## Exercise: a search through germanium-doped crystals that contain carbon for a chosen gap between filled and empty levels

The task is to find, among 8 germanium-doped crystals that contain carbon, a crystal whose gap between filled and empty levels is 2.72 eV within 0.10 eV. We use r2SCAN in VASP 6.6.1 and calculate one candidate after the other.

We start from the change in volume per atom of each candidate, which earlier calculations provide. The values are collected below.

| candidate | crystal structure | defect | change in volume (%) |
|---|---|---|---|
| Ag2CO3 | P2_1/m | Ge-doped, cell of 36 atoms | 2.809 |
| LiBC | P6_3/mmc | Ge-doped, cell of 54 atoms | 3.506 |
| SiC2N4 | Pn-3m | Ge-doped, cell of 56 atoms | -2.994 |
| SiC | wurtzite | Ge-doped, cell of 48 atoms | 0.614 |
| Si4SnC5 | Cm | Ge-doped, cell of 30 atoms | 0.987 |
| Al4C3 | R-3m | Ge-doped, cell of 28 atoms | 1.101 |
| Si5SnC6 | P31m | Ge-doped, cell of 36 atoms | 0.773 |
| Sc4C3 | I-43d | Ge-doped, cell of 28 atoms | 5.327 |

Earlier results tell us something useful here: among germanium-doped crystals that contain carbon, the gap between filled and empty levels is mostly smaller when the change in volume per atom is larger. The choice of candidates follows this trend.

Our first run is for Ge-doped Al4C3, which gives 0.00 eV. That is too low, so the next candidate should have a smaller change in volume per atom: Ge-doped SiC2N4, with -2.994 %. It gives 3.05 eV. Since we are above the target, we move to a larger change in volume per atom and try Ge-doped SiC, with a change in volume per atom of 0.614 %. This gives 2.66 eV. That is close enough to the target of 2.72 eV, so the search ends with this crystal after three runs.